The question addressed here is which of 9 crystals that contain aluminium has a volume per atom of 11.422 Å³, within 0.600 Å³. The volume per atom is calculated with PBEsol in VASP for one candidate at a time.

The search can draw on the mean atomic mass, known for every candidate and set out in the table below.

| candidate | structure | mean atomic mass (u) |
|---|---|---|
| DyAlO3 | R-3c | 47 |
| AlGaIn2N4 | Pc | 48 |
| TaAlPt | half-Heusler | 134 |
| Al6NiPt3 | P3m1 | 81 |
| Sc3Zn2AlO8 | R-3m | 30 |
| AlInAg2Se4 | Aem2 | 84 |
| TiNbAl2 | Heusler | 49 |
| ScAl2InN4 | P2/m | 34 |
| Zn2AlCuTe4 | I-4 | 91 |

Previous results for crystals that contain aluminium suggest a common trend: where the mean atomic mass is higher, the volume per atom is mostly larger as well, and the search draws on this. For the first candidate, Zn2AlCuTe4, the result is 27.444 Å³. The result lies above the target, so the next candidate should have a lower mean atomic mass. This is Sc3Zn2AlO8, whose mean atomic mass is 30 u, and it yields 11.227 Å³. This crystal thus meets the target of 11.422 Å³, which concludes the search.